The task: find the pressure at which the density of Li2Co3NiO8 (R3m) comes to 4.70 g/cm³, within 0.01 g/cm³. The runs use MACE-MPA-0 in MACE. Each run must use one of the listed settings. These are 0, 1.5, 3, 4.5 and 6 GPa.

The search begins at 4.5 GPa, with a result of 4.84 g/cm³. Here the result is too high. It is known that pressure raises the density. Following this, we try 3 GPa. It yields 4.80 g/cm³. By a straight line through the last two points, the target lies at about -0.7 GPa. The run at 0 GPa, the nearest setting, gives 4.70 g/cm³. That is close enough to 4.70 g/cm³. The search stops after three runs.